**Picking out a crystal with the right density from crystals of space group P-3m1**

We have 11 crystals of space group P-3m1, and we want to find one with a density of 9.439 g/cm³, within 0.200 g/cm³. The density is calculated with PBEsol in VASP, one candidate at a time.

Before we start, it helps to look at the known mean atomic mass of each candidate, listed below.

| candidate | mean atomic mass (u) |
|---|---|
| CaBe2P2 | 24.01 |
| GaInBi2O6 | 69.85 |
| Ti6AlSn | 54.11 |
| V3WC4 | 48.09 |
| NiCu5 | 62.74 |
| Sr2MgH6 | 22.84 |
| Fe5CuSe6 | 68.05 |
| Ti6C5N | 30.11 |
| Sc3RhRu2 | 73.32 |
| ScAlCu2O4 | 32.88 |
| Ta3Nb3P4C2 | 80.79 |

Earlier results for crystals of space group P-3m1 show that those with a higher mean atomic mass mostly have a higher density as well. We can use this to guide our choice among the candidates.

We start with V3WC4, whose density comes out as 8.461 g/cm³.

Too low, so next comes Ti6AlSn with a higher mean atomic mass of 54.11 u, giving 5.366 g/cm³.

The result for Ti6AlSn moved away from the target, against the rule of thumb. So the mean atomic mass is not all that matters here. We continue the search. Since the value is too low, a crystal with a higher mean atomic mass is chosen next. This is Ta3Nb3P4C2, with 80.79 u, and it gives 9.445 g/cm³.

The result for Ta3Nb3P4C2, 9.445 g/cm³, meets the target of 9.439 g/cm³. The search is finished after three runs.